**Finding the share of Na replaced by Li that gives NaCl (rock salt) a chosen mean nearest-neighbour distance**

My aim was to find the share of Na replaced by Li for which the mean nearest-neighbour distance of NaCl (rock salt) comes to 2.62 Å with an accuracy of 0.02 Å. I did this with PBE in Quantum ESPRESSO. The settings available to me were 0, 25, 50, 75 and 100 %, and no others.

I started at 0 % and got 2.85 Å. I began with the extreme setting, but the value it gave was too high. All remaining settings lay on one side of it. With 50 % I obtained 2.74 Å. I had moved in the right direction but was still short of the target, so my next run was at 75 %, further along. The result was 2.66 Å. To go further in the same direction, I ran 100 % next and obtained 2.57 Å. So the search ended here. The settings 75 % and 100 % are next to each other, and their results bracket 2.62 Å without either being close enough. I report 75 % as the closest, with 2.66 Å. Drawing a straight line between the two results, I estimate that the target would be reached at about 86 %.